**Screening crystals with the zinc-blende structure by minimum direct gap**

This search goes through 10 crystals with the zinc-blende structure to find one with a minimum direct gap of 1.743 eV within 0.200 eV. Candidates are calculated one by one using G0W0@PBE in ABINIT. The geometries come from an earlier relaxation with PBE. The following table gives the known mean atomic mass for each candidate.

```
candidate  mean atomic mass (u)
ZnSe                         72
BSb                          66
GeC                          42
BN                           12
MgO                          20
AlAs                         51
SiC                          20
YN                           51
RbF                          52
BAs                          43
```

For crystals with the zinc-blende structure, earlier results suggest that the mean atomic mass and the minimum direct gap move in opposite directions: a higher mean atomic mass mostly means a smaller minimum direct gap. The choice of candidate follows this rule. For YN, the first crystal we try, the result is 2.928 eV. That is too high, so we move to a crystal with a higher mean atomic mass: BSb, at 66 u. It gives 3.021 eV. The result for BSb breaks the rule of thumb, a reminder that the mean atomic mass is not the only factor. The search continues. To bring the result down, we choose ZnSe, whose mean atomic mass of 72 u is higher. Its result is 1.849 eV. This is the one we were looking for, found after three runs.